Our question: at what share of Pb replaced by Sn does the lattice parameter c of PbO (P4/nmm) reach 4.90 Å, within 0.01 Å? We answer it with r2SCAN+rVV10 calculations in the unnamed plane-wave code. The answer must come from the settings we can actually run. Those are 0, 25, 50, 75 and 100 %, and only those.

Run one, at 0 %, gives 5.01 Å. The first run sat at the edge of the available settings. Its result was too high, so every remaining candidate lies on one side. We try 25 % and get 4.97 Å. A linear estimate from the last two runs puts the target near 69 %. We take the closest setting we have, 75 %. The result is 4.86 Å. From a straight line through the last two results, we expect the target near 57 %. The nearest setting on offer is 50 %. There we get 4.90 Å. That is within the tolerance, so the search ends.

Here is the full list of runs. The order is the order of calculation.

\begin{tabular}{lr}
\hline
share replaced (\%) & c (Å) \\
\hline
0 & 5.01 \\
25 & 4.97 \\
75 & 4.86 \\
50 & 4.90 \\
\hline
\end{tabular}